Among 12 crystals of two elements, one is sought whose static permittivity is 5.9, within 1.0. Each candidate is calculated in turn, using PBEsol in Quantum ESPRESSO 7.5. Below, the band gap of each candidate is given. All values stem from earlier calculations.

| candidate | structure | band gap (eV) |
|---|---|---|
| ScF3 | ReO3 type | 6.30 |
| KBr | zinc blende | 4.35 |
| ZrO2 | P4_2/mnm | 3.59 |
| Sc2O3 | P6/mmm | 1.33 |
| SrSe | rock salt | 2.04 |
| BeO | zinc blende | 6.71 |
| ZrO2 | rutile | 3.59 |
| TiO2 | I4_1/amd | 2.10 |
| CdCl2 | Pnnm | 2.58 |
| NaN3 | C2/m | 3.91 |
| GaF3 | ReO3 type | 4.26 |
| SiC3 | P-4m2 | 1.15 |

For crystals of two elements, a larger band gap mostly goes with a lower static permittivity. The search uses this as a guide.

First, KBr is calculated. The result is 3.5.

This is too low. So the next candidate should have a smaller band gap. It is NaN3, with a band gap of 3.91 eV. It gives 5.0.

This is the crystal that was looked for. The search ends here.